# Finding the biaxial strain in the (0001) plane at which La (hcp) reaches a chosen volume per atom

The aim here is to find the biaxial strain in the (0001) plane at which the volume per atom of La (hcp) reaches 33.608 Å³, within 0.060 Å³. This is done with calculations using LDA in Quantum ESPRESSO 7.5. No settings other than 0, +1, +2 and +3 % can be used in the calculations.

At 0 %, the first calculation gives 32.965 Å³. At this stage the value is too low. Since stretching a crystal usually gives it more volume, the search moved to +1 %, and the calculation there gave 33.279 Å³. From the last two runs, a straight line would reach the target near +2.0 %. Since the nearest available setting is +2 %, the next run uses it and gives 33.645 Å³. The result is within the tolerance, so the search is complete after three runs.